## Finding a crystal with a target effective hole mass among crystals of space group C222

This search asks which of 10 crystals of space group C222 reaches an effective hole mass of 0.272 mₑ, with a tolerance of 0.020 mₑ. The calculations use PBE in GPAW and treat the candidates one by one. The table below lists the band gap of all candidates, taken from calculations done earlier.

```json
[
  {"candidate": "Ti3Pt3SiGe2", "band gap (eV)": 0.86},
  {"candidate": "Al6P5N", "band gap (eV)": 1.14},
  {"candidate": "TiC2O6", "band gap (eV)": 2.70},
  {"candidate": "Al3As2P", "band gap (eV)": 1.35},
  {"candidate": "Al3In3As4P2", "band gap (eV)": 0.81},
  {"candidate": "Cd10TeSe8S", "band gap (eV)": 0.52},
  {"candidate": "Mg3Te2Se", "band gap (eV)": 1.18},
  {"candidate": "AlGaIn4As2P4", "band gap (eV)": 0.50},
  {"candidate": "MgZn4CdSe2S4", "band gap (eV)": 1.60},
  {"candidate": "Cd6TeSeS4", "band gap (eV)": 0.67}
]
```

A helpful pattern comes from earlier results for crystals of space group C222: when the band gap is larger, the effective hole mass is mostly larger too. We use this to decide where to look. A first calculation for MgZn4CdSe2S4 gives 0.361 mₑ. To bring the value down toward the target, we pick a crystal with a smaller band gap, namely Al3As2P with 1.35 eV. It yields 0.265 mₑ. With this result we have found the crystal we were after, and no further calculations are needed. In total, the search for 0.272 mₑ took two runs.